At which pressure does the mean nearest-neighbour distance of BaGeO3 (cubic perovskite) come to 2.1272 Å, within 0.0020 Å? Calculations with PBEsol in CP2K answer the question. A run is possible at 0, 2, 4 and 8 GPa, and at no setting in between or beyond.

At 0 GPa, the first calculation yields 2.1366 Å.

The current value is too high, and pressure usually brings the atoms closer together. The search therefore continues with 2 GPa, where it finds 2.1275 Å.

This value falls within the tolerance of the target, so the search ends here after two runs.